This search looks for a crystal with a maximum zone-centre phonon frequency without LO shift of 921 cm⁻¹, within 10 cm⁻¹, among 10 crystals that contain phosphorus. The maximum zone-centre phonon frequency without LO shift is calculated with MACE-MPA-0 in MACE, one candidate at a time. The table below gives the known mean atomic mass of each candidate.

| candidate | structure | mean atomic mass (u) |
|---|---|---|
| Al3Ga4As6P | I-4m2 | 60.02 |
| Ga12BiSb4AsP6 | Cm | 74.73 |
| GaIn2P3 | C222_1 | 65.38 |
| Al2GaSbP2 | P3m1 | 51.23 |
| AlInAsP | Pmn2_1 | 61.92 |
| Ga3In2As3P2 | Cm | 72.55 |
| CaMgTi2P4 | P4/mmm | 35.50 |
| Al4AsP2N | R3m | 32.35 |
| Ca2Si2AsP2Cl3 | Cm | 37.95 |
| Cu3PO4F3 | R3 | 31.15 |

Among crystals that contain phosphorus, a higher mean atomic mass mostly goes with a lower maximum zone-centre phonon frequency without LO shift. The search uses this to choose the next candidate.

AlInAsP is calculated first. It gives 410 cm⁻¹. This result is too low. The next candidate therefore has a lower mean atomic mass. It is Cu3PO4F3, with a mean atomic mass of 31.15 u. Its result is 925 cm⁻¹. This is the crystal the search was looking for. It was found after two runs.